Goal: a volume per atom of 16.73 Å³ for VMoSeS3 (P3m1), within 0.05 Å³, set by biaxial strain in the (0001) plane. All runs are PBE+D3(BJ) calculations in VASP. The available settings are limited to -3.6, -2.4, -1.2 and 0 %. No other values can be run.

At 0 %, the result is 17.40 Å³.

The value is too high. Since stretching a crystal usually gives it more volume, the next run uses −2.4 %, which gives 16.73 Å³.

With this result inside the tolerance, the search ends. It took two runs.